Finding the pressure that sets the lattice parameter c of Cd2TeSe (P-6m2)

Which pressure brings the lattice parameter c of Cd2TeSe (P-6m2) to 6.7652 Å within 0.0070 Å? Runs with PBE in GPAW answer this. The available settings are 0, 1.5, 3, 4.5 and 6 GPa. No other settings can be run.

Starting at 0 GPa yields 6.9126 Å. Because pressure usually shortens the lattice parameters, a result that is too high calls for a move toward 1.5 GPa. That run gives 6.8664 Å. A linear estimate from the last two runs points to about 4.8 GPa. We run the nearest setting, 4.5 GPa, and get 6.7961 Å. The linear estimate is about 5.8 GPa. We use 6 GPa, the nearest setting, and obtain 6.7696 Å. This lies within the tolerance of the target. The search took four runs.